At which share of Ga replaced by In does the effective electron mass of AlGa3O6 (Cm) reach 0.189 mₑ, within 0.004 mₑ? Calculations with PBEsol in the unnamed code answer this. We are restricted to the settings 0, 33.3, 66.7 and 100 %, since these are the only ones for which calculations can be run.

We begin at 66.7 % and obtain 0.214 mₑ.

Since the value is too high and a single run gives no direction, a further run follows at 100 %. It gives 0.191 mₑ. The target of 0.189 mₑ is thus met within the tolerance, and the search ends.